Let's find, for YScAl2O6 (P-3m1), the pressure at which the lattice parameter c is 11.27 Å, allowing 0.01 Å either way. The calculations are done with LDA in CP2K. The runs available to us cover 0, 2.5, 5 and 10 GPa, and nothing in between.

First we try 10 GPa, which gives 11.12 Å. With the value too low, and given that pressure usually shortens the lattice parameters, the next setting to try is 5 GPa. It gives 11.19 Å.

Put a straight line through the last two results and it crosses the target around −0.7 GPa. The closest setting on offer is 0 GPa, which gives 11.27 Å. So we are within the tolerance of the target and can stop here.